We searched 11 crystals of space group C2 for a formation energy of −1.382 eV/atom (within 0.080 eV/atom). The formation energy of each candidate was computed in turn with PBEsol in VASP 6.6.1. The following table collects the volume per atom for each candidate, as obtained in earlier calculations.

```
candidate,volume per atom (Å³)
ZrSeS,23.872
Y2Sc2AlGaN6,11.617
K4TiCO6,16.393
KInP2O7,16.088
LaAlSi2O7,11.497
Ga4Te3Se3,27.718
Mg3Zn3Al4N8,11.182
Zr3Hf3O2,17.037
Cd2Sn2Bi3Sb,36.512
Sc2ZnTe2Se2,30.141
CdHg2Te3,30.088
```

Among crystals of space group C2, a larger volume per atom has mostly gone together with a higher formation energy in earlier results. This trend guides which candidate we try next.

The first candidate is K4TiCO6, with a formation energy of −2.036 eV/atom.

Since the value is too low, the next candidate should have a larger volume per atom. We chose ZrSeS, with 23.872 Å³, and found −1.453 eV/atom.

That result lies within the tolerance, which makes this crystal the one sought. The search took two runs in total.